Candidates come from a set of 10 crystals that contain sulfur, and r2SCAN calculations in the unnamed code give the electronic permittivity of each in turn until one reaches 4.5, within 0.1. The table below collects the minimum direct gap of the candidates from earlier calculations.

```
candidate,structure,minimum direct gap (eV)
Zn3Cd2SeS4,R3m,1.69
LaNbS4,I4_1/a,1.58
Be3CdSeS3,R3m,1.46
GeS2,I-42d,3.15
SrLi2SnS4,I-42m,2.98
LiZnPS4,I-4,3.50
LiHS,Ama2,3.94
MgCd2Se2S,I-4m2,1.85
CdS,wurtzite,1.63
GeSnSeS3,P1,2.35
```

Earlier results for crystals that contain sulfur show that those with a larger minimum direct gap mostly have a lower electronic permittivity. This guides the choice of the next candidate. We start with GeS2, which gives 5.3. To bring the result down toward the target, we choose a larger minimum direct gap: LiHS with 3.94 eV, giving 3.0. Joining the last two results by a straight line gives a minimum direct gap of roughly 3.42 eV. We take LiZnPS4 (3.50 eV), the nearest candidate left, and obtain 4.5. The search therefore ends with this crystal as the one sought.